A target ionisation energy among films that contain germanium

The goal is to find, among 8 films that contain germanium, a crystal with an ionisation energy of 4.24 eV. A deviation of 0.03 eV is accepted. The ionisation energy of each candidate is computed separately with PBE in VASP. The candidates and their band gaps, known from earlier calculations, are shown in the table below.

```
candidate       crystal structure              film  band gap (eV)
Ge5Sn(100)                   C2/m  12.5 Å, H-capped          0.153
SiGe(11-20)                 P-3m1   5.9 Å, H-capped          1.922
ZrGeO4(100)                 I-4m2             3.9 Å          3.165
HfGeTe4(110)               Cmc2_1             3.8 Å          1.263
SnGeSiC(11-20)               P3m1             7.5 Å          0.158
Ge3Sn(100)                 Pmn2_1   6.3 Å, H-capped          1.701
Ge2TeS(010)                    Cm            10.1 Å          0.805
Si2Ge3Sn(010)                Imm2  12.3 Å, H-capped          0.594
```

The choice of candidates follows a trend seen in earlier results for films that contain germanium. In these, a larger band gap usually comes with a higher ionisation energy. The search begins with Ge2TeS(010), which gives an ionisation energy of 4.91 eV. Too high, so we move to a smaller band gap. The candidate is Ge5Sn(100), at 0.153 eV. The calculation yields 4.26 eV. The tolerance is met by this crystal. The search took two runs in total.